For SiGe5 (I-4m2), the goal is a lattice parameter c of 16.72 Å within 0.02 Å, and rev-vdW-DF2 calculations in VASP are used to find the pressure that achieves it. Runs were possible at 0, 1.5, 3 and 4.5 GPa and at no other settings, which limits the question to these points.

A first calculation at 0 GPa gives 16.95 Å.

The value so far was too high. Because pressure usually shortens the lattice parameters, the next run used 3 GPa, which gave 16.72 Å.

This lies within the tolerance, so the search ends here.